### Search for a chosen substitution energy among zinc-doped crystals

Calculations with PBEsol in the unnamed code search 16 zinc-doped crystals for a substitution energy of 1.0 eV, within 0.2 eV. One candidate is calculated at a time.

For each candidate, the change in volume per atom was calculated earlier. These values appear below.

```
candidate   crystal structure                                                               defect  change in volume (%)
AlCo                CsCl type                                           Zn-doped, cell of 32 atoms                -0.026
Li4FeCuCl8               C2/m                                           Zn-doped, cell of 28 atoms                 0.629
YGaO3                    Pnma                                           Zn-doped, cell of 40 atoms                 0.432
SiC                      P3m1                                           Zn-doped, cell of 40 atoms                 0.964
Al2CoAg                P4/mmm                                           Zn-doped, cell of 32 atoms                -0.155
LaGa2PtIr                Cmme                                           Zn-doped, cell of 30 atoms                 0.040
Sr2NbAlO6               Fm-3m                                           Zn-doped, cell of 40 atoms                 1.327
TiVSiGe                    Pm  Zn-doped, −0.8% biaxial strain in the (010) plane, cell of 24 atoms                 0.184
SrTiO3       cubic perovskite                                           Zn-doped, cell of 40 atoms                 0.500
TiAl4Mo                  Amm2                                           Zn-doped, cell of 36 atoms                -0.279
MnB2                   P6/mmm                                           Zn-doped, cell of 24 atoms                 2.412
Al2NiO4                spinel                                           Zn-doped, cell of 56 atoms                 0.581
LaAlO3                   R-3c                                           Zn-doped, cell of 70 atoms                 0.907
Ni8Si3Ge                   Pm                                           Zn-doped, cell of 24 atoms                 1.603
ScGaCu2O4               P-3m1                                           Zn-doped, cell of 32 atoms                 0.748
Ga3Sn                      Cm                                           Zn-doped, cell of 32 atoms                -0.437
```

Earlier results for zinc-doped crystals suggest a rule. A larger change in volume per atom mostly comes with a higher substitution energy. Candidates were chosen with this in mind.

1. The first calculation, for Zn-doped Ni8Si3Ge, gives 1.3 eV.
2. This exceeds the target. Zn-doped Sr2NbAlO6 is chosen next, since its change in volume per atom of 1.327 % is smaller. The result is 6.2 eV.
3. Zn-doped Sr2NbAlO6 does not follow the rule of thumb. Its result lies further from the target. Other factors besides the change in volume per atom play a part. The search continues. Since the value was too high, the next candidate needed a smaller change in volume per atom. We took Zn-doped Al2CoAg (-0.155 %), which gave 0.5 eV.
4. A linear estimate from the last two results gives a change in volume per atom of about -0.025 %. The closest remaining crystal is Zn-doped AlCo, at -0.026 %. Its result is 1.0 eV.

This crystal is the one sought. The search needed four runs in total.